**Search for a target effective electron mass in a set of crystals with the wurtzite structure**

The aim is to find, among 8 crystals with the wurtzite structure, a crystal whose effective electron mass is 0.34 mₑ to within 0.01 mₑ. Candidates are calculated one after another using LDA in FLEUR MaX-R8.1. The crystal structures had been relaxed beforehand with PBEsol. Values of the minimum direct gap, known from earlier calculations, are listed for all candidates below.

| candidate | minimum direct gap (eV) |
|---|---|
| BP | 2.72 |
| BN | 8.17 |
| CdSe | 0.37 |
| AlP | 2.26 |
| ZnS | 2.03 |
| BAs | 2.16 |
| ZnTe | 1.12 |
| GaN | 1.95 |

In earlier results for crystals with the wurtzite structure, the minimum direct gap and the effective electron mass mostly rise together, so that a larger minimum direct gap tends to accompany a larger effective electron mass. This informs the choice of candidate.

Calculation begins with GaN, which gives 0.18 mₑ. Being too low, the last result points to a larger minimum direct gap. AlP, with 2.26 eV, is calculated next and gives 0.32 mₑ. The result is too low, so a crystal with a larger minimum direct gap is taken next: BP, with a minimum direct gap of 2.72 eV. It gives 0.34 mₑ. With this result inside the tolerance, the crystal is identified and the search stops.